## Finding the pressure that gives GeO (Cmc2_1) the minimum direct gap we want

Here is how I looked for the pressure that brings the minimum direct gap of GeO (Cmc2_1) to 2.145 eV, within 0.010 eV. All runs used rev-vdW-DF2 in Quantum ESPRESSO 7.5. Runs are possible at 0, 1, 2 and 4 GPa and at no setting in between.

The run at 2 GPa came first, with 2.086 eV. Since the value was too low and a single run gives no direction, I tried 4 GPa next and got 1.994 eV. A linear estimate from the last two runs gives about 0.7 GPa. Running at 1 GPa, the nearest setting available, gave 2.150 eV. That was close enough, so the search ended after three runs.